This search looks for the biaxial strain in the (001) plane that brings the band gap of Na2SO4 (Fddd) to 5.512 eV within 0.020 eV. All runs use r2SCAN in VASP. Relaxation of the crystal structures had been done beforehand with PBEsol. Only the settings 0, +1.5, +3 and +4.5 % were available for the runs.

The search begins at +1.5 %, with a result of 5.724 eV. The result lies above the target. To find out which way to move, the next run is made at 0 %, which gives 5.834 eV.

The last two runs, joined by a straight line, point to about +4.4 %. The run is made at +4.5 %, the nearest available setting, with a result of 5.520 eV. This is within the tolerance, and the search ends after three runs.